### Which biaxial strain in the (001) plane gives the mean nearest-neighbour distance we want for Si4GeSn (I-4m2)

For Si4GeSn (I-4m2) we search for the biaxial strain in the (001) plane that gives a mean nearest-neighbour distance of 2.461 Å within 0.002 Å. Each run is a PBEsol calculation in VASP 6.6.1. Runs are possible only at 0, +1.5, +3 and +4.5 %.

We start at 0 % and get 2.413 Å. The current result is too low. It helps to recall that stretching a crystal usually moves its atoms apart. Following that, we moved to +1.5 %, with a result of 2.429 Å. The linear estimate from the two latest results is about +4.5 %. At +4.5 %, the nearest available setting, the result is 2.460 Å. This is within the tolerance, and the search is complete after three runs.